This report tracks a search for the strain along [111] under uniaxial stress that brings the Fermi velocity of HfN (rock salt) to 10.945 ×10⁵ m/s within 0.006 ×10⁵ m/s, using r2SCAN+SOC in the unnamed plane-wave code. Only the settings -0.8, 0, +0.8 and +1.6 % are available for runs.

Run 1 at 0 % gives 11.046 ×10⁵ m/s. The value is too high. With one run the direction is unknown, so we try -0.8 %, which gives 11.061 ×10⁵ m/s. The change went the wrong way. Going to the other side, at +1.6 %, gives 10.946 ×10⁵ m/s. This is within tolerance of the target, so the search ends.